### Search among nitrogen-doped crystals that contain oxygen for a given maximum gap near the Fermi level

The 13 candidates are nitrogen-doped crystals that contain oxygen, and the aim is a maximum gap near the Fermi level of 1.01 eV within 0.07 eV. Calculations use r2SCAN in the unnamed plane-wave code, one candidate per run.

The candidates and their change in volume per atom, taken from earlier calculations:

```
candidate    crystal structure                     defect  change in volume (%)
Nb2Cu3O8                   P-1  N-doped, cell of 26 atoms                  −0.2
GaInCu2O4                P-6m2  N-doped, cell of 48 atoms                   0.1
CdHClO                  P6_3mc  N-doped, cell of 32 atoms                   0.5
Cu2O                     Pn-3m  N-doped, cell of 24 atoms                  −0.5
MgV2O6                    Amm2  N-doped, cell of 36 atoms                   0.3
Na2TaNbO6                   R3  N-doped, cell of 30 atoms                   0.8
Zn4SiSnO8                F-43m  N-doped, cell of 56 atoms                   0.1
TiO2                  P4_2/mnm  N-doped, cell of 24 atoms                   0.9
CsBe2BO3F2                 R32  N-doped, cell of 36 atoms                   0.5
K6Si2O7                 P2_1/c  N-doped, cell of 30 atoms                   1.0
CaFe2Si4O12                 C2  N-doped, cell of 38 atoms                  −0.3
MnIn2O4                 spinel  N-doped, cell of 28 atoms                  −0.8
Li2PdO2                   Immm  N-doped, cell of 45 atoms                   0.5
```

Among nitrogen-doped crystals that contain oxygen, a larger change in volume per atom has mostly gone with a larger maximum gap near the Fermi level in earlier results. The choice is guided by this.

For N-doped MnIn2O4, taken first, the maximum gap near the Fermi level is 0.34 eV. Too low. Next comes N-doped CaFe2Si4O12, whose change in volume per atom is larger (−0.3 %). Result: 1.06 eV. This crystal meets the target. The search was completed in two runs.